Tuning the volume per atom of B6PN5 (P-62m) by pressure

At which pressure does the volume per atom of B6PN5 (P-62m) come to 9.23 Å³, within 0.05 Å³? We answer this with calculations using rev-vdW-DF2 in VASP 6.6.1. The settings available for the runs were 0, 1.5, 3, 4.5 and 6 GPa, and no others.

Our first run is at 0 GPa, and it comes out at 10.01 Å³. The value so far is too high. Since pressure lowers the volume per atom, the next setting should lie on the side that corrects this, so we try 3 GPa, which gives 9.33 Å³. That moved in the right direction, though not far enough. The next run is further on, at 4.5 GPa, with 9.10 Å³. The search ends without a match. The target of 9.23 Å³ falls between the results for the neighbouring settings 3 GPa and 4.5 GPa, but both miss it by more than the tolerance. Of the two, 3 GPa comes closest with 9.33 Å³, and a straight line between them meets the target at about 3.7 GPa.